Search for the shear strain between [001] and [110] that gives SiPbO3 (cubic perovskite) a target band gap

At which shear strain between [001] and [110] does SiPbO3 (cubic perovskite) have a band gap of 1.75 eV? A deviation of up to 0.01 eV is accepted. The search uses LDA calculations run in CP2K 2026.2. The set of accessible settings is limited to 0, +2.25, +4.5 and +6.75 %.

The search starts at 0 %. The result is 1.80 eV.
Run 1 used the outermost setting. The value was above the target. Settings past this end do not exist. The search therefore continues inward with +2.25 %. This run gives 1.78 eV.
The result moved toward the target but did not reach it. So the search continues to +4.5 %. It gives 1.74 eV.
The target of 1.75 eV is met within the tolerance. The search stops here.